I search 13 films that contain oxygen for an ionisation energy of 8.2 eV, allowing 0.2 eV. One candidate at a time, I compute the ionisation energy with HSE06 in the unnamed code. I did not relax the structures again, as this had been done beforehand with PBEsol. Here is the band gap of each candidate as known from earlier calculations.

```
candidate        crystal structure                     film  band gap (eV)
Cu4SeO(110)                  P-43m                   13.2 Å          1.419
PbO2(100)                     Pbcn                    7.6 Å          1.277
BaSrCu2O3(100)                   –  13 Å, Sr at the surface          3.165
Hf2SO3(110)                      –   11 Å, S at the surface          0.547
BaCaCu2O3(100)                   –  13 Å, Ca at the surface          3.050
ZrGe2O6(10-11)                   –   12 Å, O at the surface          4.958
Sr2SO3(100)                      –   10 Å, S at the surface          3.249
Li2VAlO4(100)                 Pmmn                   10.1 Å          2.986
Sc2TiSiO7(010)                  Cm                   13.0 Å          5.644
ScIn2Cu3O6(010)               C2/m                    4.9 Å          1.710
Ba2CuP2O8(001)                   –   13 Å, O at the surface          3.671
TiSiN2O(010)                    Cc                    5.8 Å          3.145
HfTiO4(001)                   P2/c                   10.1 Å          3.812
```

Earlier results for films that contain oxygen show that those with a larger band gap mostly have a higher ionisation energy. I use this to choose the next candidate.

First I calculate ScIn2Cu3O6(010): 5.0 eV. The value is too low, so the next candidate is ZrGe2O6(10-11), with a larger band gap of 4.958 eV. It yields 8.3 eV. With 8.3 eV, ZrGe2O6(10-11) is close enough to 8.2 eV. The search took two runs.